# A search over crystals of three elements for a chosen minimum direct gap

We search 9 crystals of three elements for a minimum direct gap of 0.68 eV, allowing a deviation of 0.07 eV. The calculations, one candidate at a time, use r2SCAN+D3(BJ) in GPAW. The crystal structures used here had been relaxed beforehand with PBEsol.

For each candidate we already know the mean atomic mass, as listed below.

| candidate | structure | mean atomic mass (u) |
|---|---|---|
| Ga3SbP2 | I-4m2 | 65.5 |
| GaBP2 | P-4m2 | 35.6 |
| HgZnTe2 | P-4m2 | 130.3 |
| LiPbF3 | cubic perovskite | 54.2 |
| Al8AsP7 | R3 | 31.7 |
| GaInAs2 | R3m | 83.6 |
| Ga2In3N5 | Cm | 55.4 |
| SrMg2Bi2 | P-3m1 | 110.8 |
| Al2SeS | Pmn2_1 | 41.2 |

For crystals of three elements, earlier results suggest that a higher mean atomic mass mostly goes with a smaller minimum direct gap. This trend helps us decide which candidate to try next. As a first candidate we take LiPbF3, which gives 4.39 eV. Because the value is above the target, we look for a higher mean atomic mass and take HgZnTe2 (130.3 u). Its result is 0.65 eV. This crystal is therefore the one we were looking for, and the search ends here.